Which of 13 crystals of space group R3m that contain nitrogen has an elastic constant C33 of 475 GPa, within 20 GPa? The candidates are calculated one by one with PET-MAD-S 1.6 in UPET 0.3.1. The following table lists the mean nearest-neighbour distance of the candidates, taken from earlier calculations.

```
candidate    mean nearest-neighbour distance (Å)
HfVSiN                                     2.231
InTlPN                                     2.332
CaScGaN2                                   2.180
HfTi4CN4                                   2.145
Y2ScAlN4                                   2.281
Ga3In2As4N                                 2.344
Si4GeSnN8                                  1.864
Al3In2P4N                                  2.283
Al3Ga4As4N3                                2.117
YSc2AlN4                                   2.220
Zr2Si3GeN8                                 1.912
VWCN                                       2.075
TiAlCN                                     2.084
```

Earlier results for crystals of space group R3m that contain nitrogen show that those with a larger mean nearest-neighbour distance mostly have a lower elastic constant C33. This guides the choice of candidates.

The first crystal calculated is Al3Ga4As4N3, with the result 216 GPa. As the value falls short of the target, the next candidate is chosen with a smaller mean nearest-neighbour distance. This is Si4GeSnN8 (1.864 Å), which yields 609 GPa. A straight line through the last two results puts the target at a mean nearest-neighbour distance of about 1.950 Å. Of the remaining candidates, Zr2Si3GeN8 comes nearest (1.912 Å), and it gives 335 GPa. The search ends here without a match. Taken together with the guiding rule, the results so far place the mean nearest-neighbour distance of the wanted crystal between 1.864 Å and 1.912 Å, yet none of the untried candidates falls in this interval. The closest result, obtained after three runs, was that of Si4GeSnN8, at 609 GPa.